We look for a crystal among 15 crystals that contain indium whose bulk modulus is 157.5 GPa, to within 5.0 GPa. Each candidate is calculated separately with MACE-MPA-0, using MACE.

The following table gives, for each candidate, the formation energy as found in earlier calculations.

```
candidate           formation energy (eV/atom)
GaIn3As4 (P-43m)                       -0.2600
InNi2As (Pmn2_1)                       -0.2231
InMo4S8 (F-43m)                        -0.7342
AlInCO (P6_3mc)                        -0.6377
ZnIn2O4 (spinel)                       -1.6667
In5Au3Sn3Sb (Amm2)                     -0.1208
AlIn3SbAs2P (Pm)                       -0.2455
AlGa3In4N8 (P-4)                       -0.3241
MgInPO5 (P2_1/c)                       -2.3569
InCuAu2 (Pmmm)                         -0.0762
ScAl2InCd2O8 (Pm)                      -2.3718
Al3Ga2InN6 (P31m)                      -0.8748
In4SbAsP2 (R3m)                        -0.1737
Al3In2CuO8 (Cm)                        -2.2746
Al2GaInSb4 (Pmm2)                      -0.1516
```

Previous results for crystals that contain indium suggest a rule we can use here: a higher formation energy mostly comes with a lower bulk modulus. We pick candidates accordingly.

The first calculation, for AlGa3In4N8, gives 132.7 GPa. We are below the target and go to a lower formation energy: the calculation for InMo4S8, with a formation energy of -0.7342 eV/atom, yields 95.2 GPa. Against expectation, the value for InMo4S8 moved away from the target. We keep in mind that the formation energy is only a rough guide and carry on. We are below the target and go to a lower formation energy: the calculation for ZnIn2O4, with a formation energy of -1.6667 eV/atom, yields 134.8 GPa. A straight line through the last two results puts the target at a formation energy of about -2.2012 eV/atom. Of the remaining candidates, Al3In2CuO8 (-2.2746 eV/atom) comes nearest. It gives 158.2 GPa. The search is complete: this is the crystal we were after, found after four runs.